Target: a change in volume per atom of −6.1 % for HgH3CSO3 (C2/c), within 0.5 %. Setting varied: pressure. Method: r2SCAN+D3(BJ) in the unnamed code. The data set covers 1.5, 3, 4.5 and 6 GPa and no other settings.

At 6 GPa, the first run gives −16.4 %. The first result, from an end setting, was too low. Settings on one side are all that is left. We try 3 GPa next. The result is −10.0 %. A straight line through the last two runs reaches the target at about 1.2 GPa. The nearest available setting is 1.5 GPa. It gives −5.8 %. This matches the target of −6.1 % within the tolerance. The search stops after three runs.